### Finding the right biaxial strain in the (0001) plane for a chosen density in GeSnTe2 (R-3m)

The question here is which biaxial strain in the (0001) plane brings the density of GeSnTe2 (R-3m) to 6.533 g/cm³, within 0.010 g/cm³. We answer it with PBEsol calculations in VASP. The choice is limited to the settings that can actually be calculated, namely 0, +1.2, +2.4 and +3.6 %.

At +1.2 %, the first calculation comes out at 6.454 g/cm³.

The value so far is too low. Since stretching a crystal usually lowers its density, the next setting to try is 0 %, which gives 6.538 g/cm³. With this result inside the tolerance, the search is complete after two runs.